Searching crystals of two elements for a target density

Among 12 crystals of two elements, which reaches a density of 5.164 g/cm³ to within 0.200 g/cm³? Calculations with GPAW at the PBE+D3(BJ) level, one crystal at a time, decide it.

The known mean atomic mass of each candidate:

```
candidate	mean atomic mass (u)
SnP (rock salt)	74.84
MnI2 (P4/mmm)	102.91
BaAl4 (I4/mmm)	49.05
GeC (zinc blende)	42.32
ZrTe2 (Pa-3)	115.47
VSe2 (Pa-3)	69.63
In2Se3 (R-3m)	93.31
NiO2 (I4/m)	30.23
AsI3 (P-31m)	113.91
PdS2 (Pbca)	56.85
Bi2Se3 (Pnma)	130.97
AuBr (rock salt)	138.44
```

Following earlier results for crystals of two elements, in which a higher mean atomic mass mostly came with a higher density, the choice is made accordingly. Starting with BaAl4, the density comes out as 3.562 g/cm³. Too low. Next is SnP, with the higher mean atomic mass of 74.84 u, giving 5.934 g/cm³. By a straight line through the last two results, the target lies at a mean atomic mass of about 66.47 u. The closest remaining crystal, VSe2 (69.63 u), gives 5.977 g/cm³. With VSe2, the value went the wrong way, which shows that the mean atomic mass is not the only factor. We go on. Since the value is too high, we pick PdS2 with its lower mean atomic mass (56.85 u) and obtain 5.181 g/cm³. That matches 5.164 g/cm³ within tolerance, and this crystal is the one looked for, found after four runs.